### A survey of indium vacancies in crystals that contain phosphorus for a chosen defect formation energy

Which of 12 indium vacancies in crystals that contain phosphorus has a defect formation energy of 2.935 eV, within 0.080 eV? The defect formation energy is determined for one candidate at a time with UPET 0.3.1 using PET-OMat-S. The maximum shift of a host atom of each candidate is known from earlier calculations and is listed in the following table.

| candidate | crystal structure | defect | max. shift of a host atom (Å) |
|---|---|---|---|
| AlIn2PN2 | Cm | In vacancy (site 3 of 4), cell of 35 atoms | 1.220 |
| GaIn3P4 | R3m | In vacancy (site 2 of 3), cell of 31 atoms | 0.160 |
| In4As3P | R3m | In vacancy (site 4 of 4), cell of 31 atoms | 0.229 |
| Al3In3As5P | P3m1 | In vacancy (site 1 of 3), cell of 35 atoms | 0.148 |
| Al3In3P2N4 | P3m1 | In vacancy (site 2 of 3), cell of 35 atoms | 0.615 |
| AlIn2AsP2 | P3m1 | In vacancy (next to 1 As and 3 P), cell of 23 atoms | 0.368 |
| AlIn3As3P | P3m1 | In vacancy (site 1 of 3), cell of 31 atoms | 0.251 |
| GaIn3As3P | Pmm2 | In vacancy (next to 4 As), cell of 31 atoms | 0.508 |
| In3SbAsP | Cm | In vacancy (next to 2 As, 1 P and 1 Sb), cell of 35 atoms | 0.517 |
| AlGaInP3 | P3m1 | In vacancy, cell of 23 atoms | 0.248 |
| Ga2InP3 | I-4m2 | In vacancy, cell of 29 atoms | 0.345 |
| In3SbP2 | P3m1 | In vacancy (next to 3 P and 1 Sb), +2% biaxial strain in the (0001) plane, cell of 23 atoms | 2.475 |

For indium vacancies in crystals that contain phosphorus, earlier results show that the maximum shift of a host atom and the defect formation energy mostly move in opposite directions, with a larger maximum shift of a host atom usually coinciding with a lower defect formation energy, and the search made use of this.

1. The In vacancy in Al3In3P2N4 is taken as the first candidate and yields -0.514 eV.
2. The value lies below the target, which points to a candidate whose maximum shift of a host atom is smaller. For the In vacancy in Al3In3As5P, with 0.148 Å, the result is 3.861 eV.
3. Drawing a straight line through the two most recent results places the target at a maximum shift of a host atom of roughly 0.247 Å, which leads to the In vacancy in AlGaInP3 (0.248 Å) and a result of 3.817 eV.
4. The value lies above the target, which points to a candidate whose maximum shift of a host atom is larger. For the In vacancy in In3SbAsP, with 0.517 Å, the result is 2.832 eV.
5. The linear estimate points to a maximum shift of a host atom of about 0.489 Å, and among the crystals still available the In vacancy in GaIn3As3P, at 0.508 Å, lies closest. It gives 2.917 eV.

This value matches the target of 2.935 eV within the tolerance, so this crystal is the one sought.